## Finding a crystal with a chosen formation energy among crystals that contain indium

The task is to find, among 8 crystals that contain indium, one whose formation energy is −2.48 eV/atom to within 0.09 eV/atom. Each candidate is calculated in turn with PBE in Quantum ESPRESSO.

Before starting, it helps to look at what is already known. The mean nearest-neighbour distance of each candidate has been calculated before and is given below.

```
candidate    structure  mean nearest-neighbour distance (Å)
AlIn            P4/mmm                                 3.12
In8As3P5            Pm                                 2.59
LiCr2InF8         I422                                 2.03
Sc3InN4           R-3m                                 2.27
InFeO3        P6_3/mmc                                 2.03
Ga2In4As4PN       C222                                 2.40
InNi2Sb          P-6m2                                 2.56
Ti3InO6             R3                                 2.02
```

Among crystals that contain indium, a larger mean nearest-neighbour distance has mostly gone with a higher formation energy in earlier results. This tells us where to look first.

The first candidate is InNi2Sb, and its formation energy comes out as −0.18 eV/atom. Since we are above the target, we move to a smaller mean nearest-neighbour distance. The candidate is LiCr2InF8 (2.03 Å), and it gives −2.46 eV/atom. This result agrees with −2.48 eV/atom within the tolerance, and the search ends with this crystal after two runs.